Which strain along [001] under uniaxial stress gives TiW3 (P2/m) a transverse strain of −0.50 %, within 0.05 %? Runs with LDA in GPAW settle it. You can run the calculation at -1.5, -0.75, +0.75 and +1.5 %, but at no other setting.

At −0.75 %, the first result is 0.26 %. So far the result is too high, and a crystal that is stretched in one direction usually shrinks across it. The search therefore moves to +1.5 % and obtains −0.51 %. The result is close enough to −0.50 %, and the search ends here.